At which pressure does the mean nearest-neighbour distance of NiCu3 (Cmmm) reach 2.4263 Å, to within 0.0010 Å? Calculations with r2SCAN in VASP are used to find out. The choice of settings is limited to 0, 1.5, 3, 4.5 and 6 GPa, and no further values can be calculated.

We begin at 0 GPa, which gives 2.4297 Å. So far the result is too high. Given that pressure usually brings the atoms closer together, the setting on the side indicated is 3 GPa, and it yields 2.4178 Å.

A straight line through the last two runs reaches the target at about 0.9 GPa. The nearest available setting is 1.5 GPa, which gives 2.4234 Å. Since 0 GPa and 1.5 GPa are adjacent settings whose results lie on opposite sides of 2.4263 Å, and neither is close enough, no setting satisfies the tolerance. The best available is 1.5 GPa, which gives 2.4234 Å. Linear interpolation suggests the target would lie at about 0.8 GPa.